We look for a crystal with a minimum direct gap of 1.7 eV, give or take 0.1 eV, among 12 crystals that contain aluminium. The calculations use LDA in Elk and are done for one candidate at a time. The structures were not relaxed with the same method: that step was done earlier with r2SCAN.

For each candidate, the mean atomic mass is known in advance. It is listed here.

```json
[
  {"candidate": "AlCuSe2", "structure": "P6_3/mmc", "mean atomic mass (u)": 62},
  {"candidate": "ScAl3N4", "structure": "Pm-3m", "mean atomic mass (u)": 23},
  {"candidate": "AlSb", "structure": "zinc blende", "mean atomic mass (u)": 74},
  {"candidate": "AlCuF4", "structure": "P-43m", "mean atomic mass (u)": 28},
  {"candidate": "AlInAsP", "structure": "Pmm2", "mean atomic mass (u)": 62},
  {"candidate": "NbAlO4", "structure": "P-4m2", "mean atomic mass (u)": 31},
  {"candidate": "ScAlN2", "structure": "R-3m", "mean atomic mass (u)": 25},
  {"candidate": "AlAgSe2", "structure": "I-42d", "mean atomic mass (u)": 73},
  {"candidate": "Al2GaP3", "structure": "I-4m2", "mean atomic mass (u)": 36},
  {"candidate": "AlBN2", "structure": "R3m", "mean atomic mass (u)": 16},
  {"candidate": "Al3InN4", "structure": "Pm-3m", "mean atomic mass (u)": 31},
  {"candidate": "Al2GaSb3", "structure": "I-4m2", "mean atomic mass (u)": 81}
]
```

Among crystals that contain aluminium, a higher mean atomic mass mostly goes with a smaller minimum direct gap, according to earlier results. This helps us choose the next candidate.

For the first candidate, AlAgSe2, we obtain a minimum direct gap of 1.0 eV.

The value falls short, which points to a crystal with a lower mean atomic mass. For AlCuSe2 (mean atomic mass 62 u) the calculation yields 1.1 eV.

The result is below the target. The next candidate should have a lower mean atomic mass, so we take Al2GaP3 (36 u) and obtain 1.7 eV.

That matches the target of 1.7 eV, and the search is complete.